### A target band gap among crystals that contain sulfur

Goal: among 13 crystals that contain sulfur, one with a band gap of 2.5 eV, within 0.1 eV. The band gap is calculated per candidate with rSCAN in VASP.

The mean atomic mass of every candidate is already known and is listed below.

| candidate | structure | mean atomic mass (u) |
|---|---|---|
| Pb5SeS4 | I4/mmm | 124 |
| Pb2TeS | P4/mmm | 144 |
| Hg2TeS | P3m1 | 140 |
| Ag6SbPS6 | R3 | 71 |
| RbBiS2 | R-3m | 90 |
| Sn4Pb2Se3S3 | Pm | 102 |
| ReWMoS9 | P3m1 | 63 |
| BaCaS2 | R-3m | 60 |
| SnS2 | Fd-3m | 61 |
| CdPbS2 | P3m1 | 96 |
| BeS | zinc blende | 21 |
| Pb2SeS | C2/m | 131 |
| Cs2Na2TeS | P4mm | 79 |

Among crystals that contain sulfur, a higher mean atomic mass has mostly gone with a smaller band gap in earlier results. The search uses this to choose candidates. Starting with Sn4Pb2Se3S3, we get 0.7 eV. Since the value is below the target, the next choice is SnS2, whose mean atomic mass is lower at 61 u. The result is 1.5 eV. The result falls short of the target. We pick a crystal with a lower mean atomic mass, BeS at 21 u, and obtain 3.6 eV. This is too high, so the next candidate has a higher mean atomic mass: BaCaS2, with 60 u. It gives 2.4 eV. With this result the target of 2.5 eV is met, and the search among the crystals is complete.